**SiS2 (Ibam): finding the biaxial strain in the (100) plane that gives the wanted strain normal to the plane**

I want to know at which biaxial strain in the (100) plane the strain normal to the plane of SiS2 (Ibam) reaches -0.8 %, within 0.2 %. I answer this with PBE+D3(BJ) calculations in Quantum ESPRESSO 7.5. The available runs cover -2.4, -1.2, +1.2 and +2.4 % and nothing in between.

Starting at +2.4 %, I obtain -1.6 %. At this point the value was too low, and it is known that a crystal that is stretched in a plane usually gets thinner across it. Following that, I tried +1.2 %, which gave -0.8 %. That is close enough, so no further runs were needed.